This search finds the pressure for which the density of HfTi3Si2Ge2 (Pm) equals 7.00 g/cm³ within 0.01 g/cm³. Calculations: MACE-MPA-0, MACE. The available settings are 0, 1.5, 3, 4.5 and 6 GPa. No other settings can be run.

First run: 0 GPa, giving 6.81 g/cm³.

The current value is too low, and pressure raises the density. We therefore try 3 GPa and get 6.94 g/cm³.

From the last two runs, a straight line hits the target at roughly 4.4 GPa. At 4.5 GPa, the closest setting, the result is 7.00 g/cm³.

At 4.5 GPa, the value is 7.00 g/cm³, close enough to 7.00 g/cm³. Total: three runs.